**Screening crystals of three elements for a target elastic constant C33**

Which of 12 crystals of three elements has an elastic constant C33 of 204 GPa, within 8 GPa? The candidates were calculated one at a time with PW91 in VASP to answer this.

Previous calculations supply the mean nearest-neighbour distance for all candidates, listed in the table that follows.

```
candidate           mean nearest-neighbour distance (Å)
ScInN2 (P4/mmm)                                  2.3009
AlB2N3 (I-4m2)                                   1.6545
AlGa2As3 (I-4m2)                                 2.4834
Mg2AsH (P4/mmm)                                  2.2917
SnPbTe2 (P4/mmm)                                 3.2448
ScInSe3 (P6_3/mmc)                               2.6848
MgZnSe2 (R-3m)                                   2.7081
AlB2As3 (I-4m2)                                  2.1843
AlGa2Sb3 (I-4m2)                                 2.6921
SiSn2Pb (P-4m2)                                  2.7500
Cd2AsH (P4/mmm)                                  2.4048
Si7Ge8Sn (P-4m2)                                 2.4515
```

The choice of candidates was guided by a trend seen earlier for crystals of three elements: where the mean nearest-neighbour distance is larger, the elastic constant C33 is mostly lower.

The first calculation, for Si7Ge8Sn, gives an elastic constant C33 of 122 GPa. Since the result lies below the target, the next candidate has a smaller mean nearest-neighbour distance. It is AlB2As3, at 2.1843 Å, and it gives 204 GPa. That matches 204 GPa within the tolerance, so this crystal is the one being looked for.